We want the pressure that brings the mean nearest-neighbour distance of NbNiSi4 (F222) to 2.580 Å, give or take 0.001 Å. Calculations with optB88-vdW, run in CP2K 2026.2, are used to find it. Only 0, 2, 4, 6 and 8 GPa are on offer as run settings.

First run at 0 GPa: 2.591 Å.
Because pressure usually brings the atoms closer together, and the current value is too high, 2 GPa is the setting to try next. It gives 2.586 Å.
Drawing a straight line through the last two points puts the target near 4.4 GPa. We run the nearest available setting, 4 GPa, and get 2.580 Å.
Inside the tolerance, so no further runs are needed. Three runs in all.

All runs so far, in the order they were made:

| pressure (GPa) | mean nearest-neighbour distance (Å) |
|---|---|
| 0 | 2.591 |
| 2 | 2.586 |
| 4 | 2.580 |